Adjustment of the lattice parameter a of AgW (CsCl type) by pressure

This entry records the search for the pressure at which the lattice parameter a of AgW (CsCl type) reaches 3.1896 Å, within 0.0020 Å. Each run is a rev-vdW-DF2 calculation performed in CP2K. Calculations are available only at the following settings: 0, 2, 4 and 8 GPa.

The first run, at 0 GPa, gives 3.2095 Å. So far the result is too high. It is known that pressure usually shortens the lattice parameters. The search therefore moves to 2 GPa, which yields 3.1993 Å. From the last two runs, a linear estimate puts the target at about 3.9 GPa. Of the settings available, 4 GPa lies closest, and there the result is 3.1896 Å. The target is thus met at 4 GPa, with a value of 3.1896 Å. The search took three runs.